To locate the share of F replaced by H that brings the transverse speed of sound of NaF (rock salt) to 3.37 km/s (tolerance 0.01 km/s), we carried out a series of PBEsol calculations with Quantum ESPRESSO. Calculations are available only at the following settings: 0, 25, 50, 75 and 100 %.

The search started at 75 % with a result of 3.55 km/s. As the result lies above the target and a single run does not indicate which way to proceed, we tried 25 %, which gives 3.40 km/s. Continuing in the same direction, the calculation at 0 % gives 3.37 km/s. With the target of 3.37 km/s reproduced within the tolerance, the search is complete.